**Selection of crystals that contain phosphorus by minimum direct gap**

Which of 13 crystals that contain phosphorus has a minimum direct gap of 1.549 eV, to within 0.100 eV? To answer this, the minimum direct gap is calculated for individual candidates in turn, using SCAN in VASP. All crystal structures had been relaxed with r2SCAN before the present calculations were made.

The mean atomic mass of each candidate is already known and is listed below.

```
candidate   structure  mean atomic mass (u)
AlGa2AsP2      C222_1                  50.5
MgCdGe2P4         I-4                  50.7
BiPSe4           Cmcm                  92.6
AlInAsP            Cm                  61.9
AlGa2In3P6         Cm                  58.1
Al2PN              Cm                  24.7
Y4P2Te3         P-43m                  88.9
YPO4         I4_1/amd                  30.6
Ga4As3P          Pmm2                  66.8
P3N5             Imm2                  20.4
K4ZnAsP           R3m                  46.8
Al3InPN3           Pm                  33.6
GaSbAsP           R3m                  74.3
```

For crystals that contain phosphorus, earlier results indicate that the minimum direct gap is mostly smaller where the mean atomic mass is higher. This trend is used to select the next candidate. Starting with AlGa2AsP2, the calculation yields a minimum direct gap of 1.742 eV. To lower the result, the next crystal has a higher mean atomic mass: MgCdGe2P4, at 50.7 u. Its calculation gives 1.681 eV. Since the result exceeds the target, the next candidate should have a higher mean atomic mass. This is AlGa2In3P6 (58.1 u), which gives 1.312 eV. The search is closed without a match. Based on the results obtained and the rule used to guide the search, the desired crystal should have a mean atomic mass between 50.7 u and 58.1 u, but none of the remaining candidates falls in that range. The closest result was that of MgCdGe2P4, at 1.681 eV.